The task was to set the share of I replaced by Cl so that KI (rock salt) had a lattice parameter a of 6.4999 Å, within 0.0400 Å. Calculations with PBE+D3(BJ) in ABINIT answered it. The available settings were 0, 25, 50, 75 and 100 %. No others could be used.

The search began at 50 %, which gave 6.7121 Å. This was too high. With one run only, the direction was unknown. A run at 0 % gave 7.0123 Å. We drew a straight line through the last two results. It hit the target near 85 %. We ran the closest setting, 75 %, and got 6.5075 Å. The target was 6.4999 Å, and this result fell within the tolerance. The search ended.